**Finding the biaxial strain in the (001) plane at which AlGa2Sb3 (I-4m2) reaches a target mean nearest-neighbour distance**

The question is at which biaxial strain in the (001) plane the mean nearest-neighbour distance of AlGa2Sb3 (I-4m2) reaches 2.6384 Å, within 0.0010 Å. This can be answered with calculations using PBEsol in SIESTA. Runs can be set up at -3, -2, -1 and 0 %, but not at any setting other than these.

I started at 0 %, which gives 2.6674 Å. The value so far is too high. Since stretching a crystal usually moves its atoms apart, the next setting to try is -2 %, which gives 2.6480 Å. A linear estimate based on the last two runs suggests -3.0 %. The closest setting is -3 %, and the calculation there gives 2.6384 Å. This result is close enough to 2.6384 Å, and the search ends after three runs.